**Interlayer binding energy among sheets that contain scandium**

Using PBE+D3(BJ) in VASP, the interlayer binding energy of 9 sheets that contain scandium is calculated one candidate at a time until one lies within 0.0060 J/m² of 0.4009 J/m². Earlier calculations give the layer spacing for every candidate, as shown in the following table.

```json
[
  {"candidate": "ScSbTeSe2", "form": "parallel, Te over a deeper Se", "layer spacing (Å)": 9.6254},
  {"candidate": "ScGeSbSe4", "form": "parallel, Se over Se", "layer spacing (Å)": 13.4193},
  {"candidate": "ScSbTe2Se", "form": "parallel, Se over Sc", "layer spacing (Å)": 10.0259},
  {"candidate": "ScBiTeSe2", "form": "turned 180°, Te over Sc", "layer spacing (Å)": 9.7859},
  {"candidate": "ScGaS3", "form": "turned 180°, S over a deeper S", "layer spacing (Å)": 8.9569},
  {"candidate": "ScInTe2S", "form": "parallel, S over Te", "layer spacing (Å)": 10.2094},
  {"candidate": "Sc2CdSe4", "form": "parallel, Se over a deeper Se", "layer spacing (Å)": 13.0600},
  {"candidate": "Sc2Te2Se", "form": "parallel, Te over Te", "layer spacing (Å)": 9.7392},
  {"candidate": "ScSbTe3", "form": "parallel, Te over Sb", "layer spacing (Å)": 10.2314}
]
```

Among sheets that contain scandium, a larger layer spacing has mostly gone with a lower interlayer binding energy in earlier results, and the search uses this as a guide. A first calculation for ScSbTeSe2 gives 0.4242 J/m². Above the target, the search moves to a larger layer spacing and takes ScSbTe3 (10.2314 Å). This gives 0.3887 J/m². From a straight line through the two latest results, the target corresponds to a layer spacing of roughly 10.0231 Å. Among the remaining crystals, ScSbTe2Se (10.0259 Å) is closest. Its result is 0.3670 J/m². The result for ScSbTe2Se moved away from the target, against the rule of thumb, so the layer spacing is not all that counts. The search continues. Being below the target, this calls for a smaller layer spacing. Sc2Te2Se, at 9.7392 Å, gives 0.4000 J/m². This crystal satisfies the tolerance and is the one looked for, and the search concludes after four runs.